# Selecting from crystals that contain manganese by mean nearest-neighbour distance

To find a mean nearest-neighbour distance of 2.0165 Å within 0.0300 Å among 12 crystals that contain manganese, candidates are calculated one at a time with vdW-DF-C09 in SIESTA. Known values of mean atomic mass for the candidates are given below.

```
candidate	mean atomic mass (u)
Mn4N (Pm-3m)	47
MnGa2Hg2 (Fmmm)	119
MnHg2Sn2 (Fmmm)	139
MnCo (WC type)	57
MnTe (NiAs type)	91
BaMnAsCl (Cm)	76
Cs2MnTlCl6 (Fm-3m)	74
VMnB2O6 (R-3)	22
MnFeBi2O6 (R-3)	62
MnBr2 (C2/m)	72
Cs2MnTlF6 (Fm-3m)	64
MgMn2O4 (Cmcm)	28
```

Since earlier results for crystals that contain manganese show that a higher mean atomic mass mostly goes with a larger mean nearest-neighbour distance, the choice follows this trend.

For the first candidate, MnHg2Sn2, the mean nearest-neighbour distance is 2.6102 Å. This is too high, so a crystal with a lower mean atomic mass follows: MnTe (91 u), which gives 2.8047 Å. MnTe moved away from the target despite the rule of thumb, showing that the mean atomic mass does not decide alone. The search continues. Being too high, the result calls for a lower mean atomic mass. VMnB2O6, with 22 u, gives 1.5179 Å. Linearly, the last two results point to a mean atomic mass of about 49 u. Among the remaining candidates, Mn4N (47 u) is closest. It gives 2.0020 Å. The search therefore ends here, with this crystal as the one sought.